# Finding a target formation energy among crystals of space group Imm2

10 crystals of space group Imm2. Looking for a formation energy of −0.349 eV/atom (within 0.050 eV/atom). One calculation per candidate, PBEsol in VASP. Each candidate already has a calculated mean nearest-neighbour distance. The values are below.

\begin{tabular}{lr}
\hline
candidate & mean nearest-neighbour distance (Å) \\
\hline
SrAl2Ga2 & 2.73 \\
TiRuMo2N2 & 2.06 \\
V2SeS & 2.41 \\
CaSi6N8 & 1.76 \\
CoAg3 & 2.72 \\
TaNbAs2 & 2.60 \\
B3SbAsP & 2.06 \\
Ga2B3AsN4 & 1.78 \\
TiVWN3 & 2.06 \\
MgZn3O4 & 1.98 \\
\hline
\end{tabular}

We pick using a trend seen before in crystals of space group Imm2. Those with a larger mean nearest-neighbour distance mostly have a higher formation energy. The trend is not assumed beyond crystals of space group Imm2.

1. First candidate: TaNbAs2. Formation energy: −0.674 eV/atom.
2. Under target, so larger mean nearest-neighbour distance next. Candidate SrAl2Ga2, mean nearest-neighbour distance 2.73 Å. Result: −0.344 eV/atom.

This is the one. We stop here.